# Which of the films with (11-20) faces meets a net spin moment per atom target

Target net spin moment per atom 0.27 μB, tolerance 0.04 μB, among 8 films with (11-20) faces. Calculations one candidate at a time, PBEsol in the unnamed plane-wave code.

Mean nearest-neighbour distance of each candidate, from earlier calculations:

\begin{tabular}{lrrr}
\hline
candidate & crystal structure & film & mean nearest-neighbour distance (Å) \\
\hline
CsCrS2(11-20) & R-3m & 5.5 Å & 2.545 \\
CoNiCu(11-20) & P3m1 & 4.9 Å & 2.364 \\
Ni6Pt(11-20) & R-3m & 3.8 Å & 2.341 \\
EuZn2P2(11-20) & P-3m1 & 4.0 Å & 2.449 \\
CrNi3(11-20) & P-6m2 & 3.7 Å & 2.271 \\
Mn3Cd2Te5(11-20) & R3m & 4.5 Å & 2.662 \\
Co2Ni2Pt(11-20) & R3m & 5.1 Å & 2.366 \\
Zr2Ti3V10C10(11-20) & – & 7 Å, Zr at the surface & 1.972 \\
\hline
\end{tabular}

Earlier results for films with (11-20) faces show that a larger mean nearest-neighbour distance mostly goes with a larger net spin moment per atom. This guides the choice of the next candidate.

Starting with Co2Ni2Pt(11-20), the net spin moment per atom comes out as 1.06 μB. The result is too high. The next candidate is Zr2Ti3V10C10(11-20), with a smaller mean nearest-neighbour distance of 1.972 Å. It gives 0.11 μB. Being below the target, this result points to a crystal with a larger mean nearest-neighbour distance. CrNi3(11-20), whose mean nearest-neighbour distance is 2.271 Å, gives 0.39 μB. Search ended without a match after three runs. From the results so far and the search rule, the wanted crystal should have a mean nearest-neighbour distance between 1.972 Å and 2.271 Å, but no untried candidate falls in that range. Closest result: CrNi3(11-20), at 0.39 μB.